### A crystal of required mean nearest-neighbour distance, sought among crystals that contain titanium

Among 11 crystals that contain titanium, one is sought whose mean nearest-neighbour distance lies within 0.04 Å of 2.76 Å. The mean nearest-neighbour distance is obtained candidate by candidate from PBEsol calculations in the unnamed code. The mean atomic mass of each candidate is already known and is listed below.

| candidate | structure | mean atomic mass (u) |
|---|---|---|
| Zr3TiN4 | Cmmm | 47.20 |
| Hf2TiTaO8 | Pmm2 | 59.48 |
| TiAlNi2 | Heusler | 48.06 |
| TiV2RuO8 | Cm | 31.57 |
| TiSi2GeO8 | C2 | 25.39 |
| Ti3TaAl2N2 | P3m1 | 50.82 |
| TiAlAg2 | P4mm | 72.65 |
| TiTe2 | CdI2 type | 101.02 |
| HfTi3Se5O3 | Pmm2 | 63.75 |
| Ti2S | P6_3/mmc | 42.60 |
| Hf2TiGeO8 | Pm | 50.46 |

Earlier results for crystals that contain titanium show that those with a higher mean atomic mass mostly have a larger mean nearest-neighbour distance. This guides the choice of candidate. The first candidate is Ti3TaAl2N2, with a mean nearest-neighbour distance of 2.26 Å. The value lies below the target, so TiAlAg2, whose mean atomic mass of 72.65 u is higher, is calculated next, giving 2.78 Å. This crystal meets the target within the tolerance and is the one sought, found after two runs.